Which of 12 crystals that contain aluminium has an effective hole mass of 2.66 mₑ, within 0.10 mₑ? The effective hole mass is calculated with rSCAN in VASP, one candidate at a time. Before these calculations, the structures had been relaxed with another method, PBE.

Earlier calculations give the minimum direct gap for every candidate, as listed below.

```
candidate,minimum direct gap (eV)
Al3Ga2Sb4As (Imm2),0.8
ScAl3O6 (Pm),3.7
AlGa2Sb2P (Imm2),0.5
Al3InP4 (P3m1),2.1
Al5As2P3 (R3m),2.7
Al2Ga3InN6 (P3m1),1.2
YAl3O6 (Pm),4.2
AlGaSbAs (R3m),0.6
Al3InO6 (Pm),2.4
Sc4AlN5 (I4/mmm),0.5
Al2Ga6P7N (Pm),1.0
Y3Al2InN6 (P3m1),1.5
```

For crystals that contain aluminium, previous results suggest a simple guide: where the minimum direct gap is larger, the effective hole mass is mostly larger as well. The candidates are picked with this in mind.

We begin with AlGa2Sb2P. Its effective hole mass comes out as 0.11 mₑ.

Because this is too low, we try ScAl3O6, which has a larger minimum direct gap (3.7 eV), and obtain 2.37 mₑ.

A linear estimate through the last two results gives a minimum direct gap of about 4.1 eV. Next is YAl3O6, with 4.2 eV, the closest among the remaining candidates. The result is 2.72 mₑ.

This crystal meets the target of 2.66 mₑ, and the search stops after three runs.